# Target maximum zone-centre phonon frequency without LO shift of Ti2N (I4_1/amd): search over biaxial strain in the (100) plane

Which biaxial strain in the (100) plane gives Ti2N (I4_1/amd) a maximum zone-centre phonon frequency without LO shift of 366 cm⁻¹, within 3 cm⁻¹? This is determined with GFN1-xTB in tblite. Runs are possible only at the following settings: -3, -2, -1 and 0 %.

The search starts at -1 %, with a result of 344 cm⁻¹. Too low. With one run the direction is unknown, so a second run is made at 0 %: 326 cm⁻¹. A linear estimate through the last two results gives about -2.2 %. Nearest available is -2 %: 366 cm⁻¹. The target is met at -2 % with 366 cm⁻¹, after three runs.